**Finding a crystal with a chosen mean nearest-neighbour distance among crystals of space group P-6m2**

Among 10 crystals of space group P-6m2, a crystal is sought whose mean nearest-neighbour distance is 2.095 Å, within 0.030 Å. Each candidate is calculated in turn with PBE, using VASP 6.6.1. For all candidates the mean atomic mass is known in advance, as listed here.

| candidate | mean atomic mass (u) |
|---|---|
| ScV2BrN2 | 42.46 |
| KMg4AsO3 | 28.80 |
| BaCaZn2Ge2 | 75.57 |
| CoCu | 61.24 |
| In2Bi3Sb | 163.06 |
| Ti4AlInC2 | 44.66 |
| Ni2BiSb | 112.03 |
| AlNi3Bi | 82.41 |
| Be2GaN2Cl | 25.20 |
| LiNbO2 | 32.96 |

Earlier results for crystals of space group P-6m2 show that those with a higher mean atomic mass mostly have a larger mean nearest-neighbour distance. This guides the choice of candidates.

The first candidate is AlNi3Bi, whose mean nearest-neighbour distance comes out as 2.429 Å. As the value is above the target, Ti4AlInC2 is tried next, having a lower mean atomic mass (44.66 u). It yields 2.329 Å. The result exceeds the target, so the search turns to a lower mean atomic mass. With Be2GaN2Cl, whose mean atomic mass is 25.20 u, the value is 1.915 Å. A straight line through the last two results puts the target at a mean atomic mass of about 33.66 u. Of the candidates left, LiNbO2 comes nearest (32.96 u), and it gives 2.073 Å. The crystal therefore meets the requirement, and the search stops after four runs.